A target formation energy among crystals that contain niobium

This search covers 8 crystals that contain niobium. The goal is a formation energy of -0.2987 eV/atom, within 0.0500 eV/atom. Each candidate is calculated in turn with PBEsol in the unnamed plane-wave code. For reference, the table gives the volume per atom of all candidates. The numbers are from earlier calculations.

```
candidate,volume per atom (Å³)
YNbO4 (C2/m),15.106
TaNb3N4 (Imm2),10.438
Nb3Sn (Pm-3n),18.179
TiTaNb2C4 (P4/mmm),10.748
HfTaNbN3 (I4mm),10.824
TaNbSi2 (Heusler),15.267
TiNbAl2Co8 (P3m1),11.710
ZrNb3C4 (R-3m),11.396
```

The choice of candidate relies on earlier results for crystals that contain niobium. In those results, the formation energy is mostly higher where the volume per atom is larger. The first crystal tried is Nb3Sn, with a formation energy of -0.2218 eV/atom. This is too high. So a crystal with a smaller volume per atom is next: TaNbSi2, with 15.267 Å³. It gives -0.2103 eV/atom. This goes against the rule of thumb. TaNbSi2 moved the result away from the target. Factors other than the volume per atom play a part. To come down, the search turns to a smaller volume per atom: TiNbAl2Co8 (volume per atom 11.710 Å³) yields -0.3158 eV/atom. This crystal is the one that was searched for.